At which pressure does the mean nearest-neighbour distance of NaLiNb2O6 (R3) reach 1.9557 Å, within 0.0010 Å? We answer this with PET-OMAD-S calculations in UPET 0.3.1. The calculations can be set up for the following settings and no others: 0, 2, 4 and 8 GPa.

The first run, at 0 GPa, gives 1.9583 Å.

So far the result is too high. We know that pressure usually brings the atoms closer together. This points to 2 GPa as the next setting, which gives 1.9534 Å.

The target of 1.9557 Å falls between the results for 0 GPa and 2 GPa. These are neighbouring settings, and no setting between them is available. Neither result is close enough. The nearest is 2 GPa, with 1.9534 Å, and a straight line between the two results reaches the target at roughly 1.1 GPa.